Which of 11 films with (11-20) faces that contain selenium has a minimum direct gap of 1.276 eV, within 0.060 eV? We calculate the minimum direct gap with LDA in VASP 6.6.1, one candidate at a time. For each candidate, the mean nearest-neighbour distance is known from earlier calculations, as shown in the table.

| candidate | crystal structure | film | mean nearest-neighbour distance (Å) |
|---|---|---|---|
| CdHgTeSe(11-20) | P3m1 | 8.8 Å | 2.62 |
| YAgSe2(11-20) | P3m1 | 6.2 Å | 2.58 |
| Mg2SeS(11-20) | R3m | 18.2 Å | 2.43 |
| Pb2SeS(11-20) | R3m | 8.4 Å | 2.74 |
| LiBSe2(11-20) | P3m1 | 8.8 Å | 2.08 |
| Hg2TeSe(11-20) | P3m1 | 4.4 Å | 2.59 |
| CdPbTeSe(11-20) | R3m | 8.5 Å | 2.73 |
| Mg4Se3S(11-20) | R3m | 6.2 Å | 2.45 |
| Zn2TeSe(11-20) | P3m1 | 4.1 Å | 2.39 |
| MgSnSeS(11-20) | R3m | 7.8 Å | 2.51 |
| Zn4SeS3(11-20) | P3m1 | 5.7 Å | 2.26 |

To choose the next candidate, we use a trend seen in earlier results for films with (11-20) faces that contain selenium: those with a larger mean nearest-neighbour distance mostly have a smaller minimum direct gap. The first candidate is Mg2SeS(11-20), and its minimum direct gap comes out as 2.770 eV. Since we are above the target, we move to a larger mean nearest-neighbour distance and try Pb2SeS(11-20), with a mean nearest-neighbour distance of 2.74 Å. This gives 1.097 eV. From a linear estimate based on the last two runs, the target should lie at a mean nearest-neighbour distance near 2.71 Å. The closest candidate left is CdPbTeSe(11-20), with 2.73 Å. Its result is 1.190 eV. The result is below the target. We therefore pick a crystal with a smaller mean nearest-neighbour distance, CdHgTeSe(11-20) (2.62 Å), and get 0.979 eV. The result for CdHgTeSe(11-20) is further off, although the rule of thumb said otherwise. This shows that the mean nearest-neighbour distance does not tell the whole story. We go on. We need a higher result, which points to a smaller mean nearest-neighbour distance. MgSnSeS(11-20), with 2.51 Å, gives 1.317 eV. This lies within the tolerance of the target, so we have found our crystal.